The goal is an electron affinity of 4.3 eV for HgS (zinc blende), with a tolerance of 0.1 eV, and the setting we vary is the thickness of a film with (110) faces. Each run is an r2SCAN calculation in GPAW 26.7.0. We can only run the calculation at a fixed set of settings, namely 4.2, 8.3, 12.5 and 16.7 Å.

At 16.7 Å, the first calculation comes out at 5.2 eV.

So the opening run was at the edge of the range, and it gave too high a value. There is no room to go further out, which means every remaining candidate is on one side. We take 8.3 Å next and get 4.8 eV.

That step went the right way, but not far enough, so we go further, to 4.2 Å. It gives 4.3 eV.

That meets the target of 4.3 eV within the tolerance. The search took three runs in total.